At which pressure does GaAs (wurtzite) have a change in volume per atom of -6.662 %, within 0.200 %? The calculations below, done with bond-order in LAMMPS, answer this. Runs are possible only at 1.5, 3, 4.5 and 6 GPa.

Run one, at 4.5 GPa: -5.264 %. This is above the target, and the direction is not yet known. A second run at 1.5 GPa gives -1.905 %. The last two runs give a linear estimate of about 5.7 GPa. The next run is at 6 GPa, the nearest setting, and gives -6.762 %. This meets the target of -6.662 % within the tolerance, and the search stops after three runs.